## Picking a crystal by its mean nearest-neighbour distance: a look at crystals of three elements

Here the goal is a mean nearest-neighbour distance of 2.5459 Å, to within 0.0050 Å, and the candidates are 10 crystals of three elements. Using PBEsol in GPAW, we calculate them one at a time. Here is the known mean atomic mass for each candidate:

```
candidate  structure  mean atomic mass (u)
W3Si5Ge           C2                  85.0
Pd4SiGe        P-6m2                  87.7
NaLiS2          P3m1                  23.5
GePbP2         I-42d                  85.4
LiNi2Ge      Heusler                  49.2
TaNi6W         P-6m2                  89.6
AgAuBi8         C222                 197.7
Ru3Pb2Se2       R-3m                 125.1
TaWAs2          Pmm2                 128.7
Ti3NbC4         Pmmm                  35.6
```

Earlier results for crystals of three elements offer a useful guide: those with a higher mean atomic mass mostly have a larger mean nearest-neighbour distance as well.

The search begins with Pd4SiGe, giving 2.5384 Å. The value lies below the target. A crystal with a higher mean atomic mass should help, so TaNi6W (89.6 u) is next, giving 2.5002 Å. The result for TaNi6W moved away from the target, against the rule of thumb, so the mean atomic mass is not all that counts. The search goes on. Since the value falls short, we look for a higher mean atomic mass and choose Ru3Pb2Se2, with 125.1 u. Its result is 2.5428 Å. That matches the target of 2.5459 Å, so this crystal is the one the search was after.